To find a minimum direct gap of 3.2 eV within 0.1 eV among 13 crystals that contain nitrogen, candidates are calculated one at a time with PBE in GPAW. The calculations use structures previously relaxed with LDA. Known values of mean atomic mass for the candidates are given below.

\begin{tabular}{lrr}
\hline
candidate & structure & mean atomic mass (u) \\
\hline
ScInN2 & C2/m & 46.9 \\
Y6ScInN8 & C2/m & 50.3 \\
YScGaN3 & P3m1 & 40.9 \\
GaN & zinc blende & 41.9 \\
Sc2InN3 & I4/mmm & 41.1 \\
Ge2SiN4 & P2\_1/m & 32.8 \\
Ga3AlN4 & Cm & 36.5 \\
Si3N4 & Fd-3m & 20.0 \\
GaN & wurtzite & 41.9 \\
GaN & NiAs type & 41.9 \\
AlGaIn4N6 & P3m1 & 53.3 \\
AlB5N6 & Cm & 13.8 \\
ScGaIn4N6 & P3m1 & 54.8 \\
\hline
\end{tabular}

Among crystals that contain nitrogen, a higher mean atomic mass has mostly gone with a smaller minimum direct gap in earlier results. The choice is guided by this.

The first candidate, ScGaIn4N6, gives 0.5 eV. Since the result is too low, we turn to a lower mean atomic mass and take Ge2SiN4 (32.8 u). It gives 3.2 eV. This is the crystal sought, and the search ends.